At what biaxial strain in the (010) plane does AlGa2InP4 (Pm) reach a volume per atom of 22.553 Å³, within 0.020 Å³? I addressed this with a series of PBE calculations in Quantum ESPRESSO. Calculations can be carried out only at the following settings: 0, +0.5, +1 and +1.5 %.

I began at 0 % and obtained 22.237 Å³.

It is known that stretching a crystal usually gives it more volume. As my value so far was too low, I moved to +1 %, where the calculation gave 22.559 Å³.

This is close enough to 22.553 Å³ to fall within the tolerance, so no further runs were needed.